We run VASP with rev-vdW-DF2 on WTeS (R3m) and change the pressure until the lattice parameter c lands on 19.28 Å, within 0.03 Å. The runs are limited to 0, 0.5, 1 and 2 GPa, and nothing in between.

Running first at 1 GPa, we get 19.51 Å. Right now we are too high. Here the physics helps: pressure usually shortens the lattice parameters. That points us to 2 GPa, which gives 19.29 Å. We are within the tolerance now, so we can stop. In total it takes two runs.